**Looking through crystals that contain caesium for the right minimum direct gap**

Which of the 14 crystals that contain caesium has a minimum direct gap of 6.166 eV, give or take 0.200 eV? I checked one candidate at a time with HSE06@PBE calculations in GPAW. For the geometries, I used structures relaxed with PBE.

For guidance I had the mean atomic mass of all candidates already, as in this table.

```
candidate,structure,mean atomic mass (u)
CsPbCl3,I4/mcm,89
CsCdI2Cl,Pmmm,107
Cs2PbO3,Cmc2_1,87
CsHf2AlS5O,Amm2,69
CsSrCl3,P1,65
CsRbICl,P4mm,95
CsNbO3,Amm2,55
CsAlSiO4,P6_3,36
Cs2HBr,P4/mmm,87
CsNaCl2,R-3m,57
Cs2SrZnBr6,I4/m,90
CsLiSO4,P6_3,34
Cs2HF,R-3m,71
CsPbF3,I4/mcm,79
```

The guide here was a trend from earlier results for crystals that contain caesium, in which a higher mean atomic mass mostly comes with a smaller minimum direct gap. The first candidate was Cs2HF, and its minimum direct gap came out as 4.458 eV. The value was below the target. Going to a lower mean atomic mass meant CsNbO3, at 55 u, which gave 6.077 eV. That puts it within the tolerance, so I stopped the search with this crystal.